We search 11 crystals that contain zirconium for a formation energy of -2.683 eV/atom within 0.100 eV/atom, running r2SCAN in GPAW for one candidate after another.

Previous calculations provide the mean nearest-neighbour distance of every candidate, as listed below.

| candidate | mean nearest-neighbour distance (Å) |
|---|---|
| SrZrO2 (R3m) | 2.14 |
| Zr3Sn (Pm-3n) | 2.90 |
| ZrW3Si4Ge (Cm) | 2.61 |
| Sr3Zr2PbO9 (P4/mmm) | 2.25 |
| ZrPt6Si6 (P6/mmm) | 2.50 |
| ZrTiNb2Si8 (C222) | 2.56 |
| Zr2HfTiS8 (C2/m) | 2.50 |
| ZrHfCo4 (F-43m) | 2.55 |
| ZrAl2 (cubic Laves) | 2.80 |
| Zr4SeC2S (P-3m1) | 2.43 |
| ZrTaNb2N4 (P3m1) | 2.21 |

The choice of candidate follows a trend seen in earlier results for crystals that contain zirconium: a larger mean nearest-neighbour distance mostly comes with a higher formation energy.

The first candidate is Zr3Sn, with a formation energy of -0.407 eV/atom. Since the value is too high, we choose Zr4SeC2S, whose mean nearest-neighbour distance is smaller at 2.43 Å. The result is -1.516 eV/atom. The result is above the target. We move to a smaller mean nearest-neighbour distance and try SrZrO2 (2.14 Å), which gives -2.626 eV/atom. It is the crystal that was looked for, found after three runs.